# Search over share of Mg replaced by Ca for a specified lattice parameter c of MgC2 (P4_2/mnm)

For MgC2 (P4_2/mnm), the share of Mg replaced by Ca is sought at which the lattice parameter c equals 5.0883 Å to within 0.0200 Å. The lattice parameter c is calculated with PBEsol using VASP. Only the settings 0, 37.5, 62.5, 87.5 and 100 % were available for the calculations.

The initial run at 0 % returned 4.9028 Å.

Since the first run already sat at the end of the range and fell short of the target, the only settings left to test are on the opposite side. Setting 37.5 % was taken next and gave 5.0912 Å. This result falls within the accepted tolerance around the target of 5.0883 Å. No further setting was tested.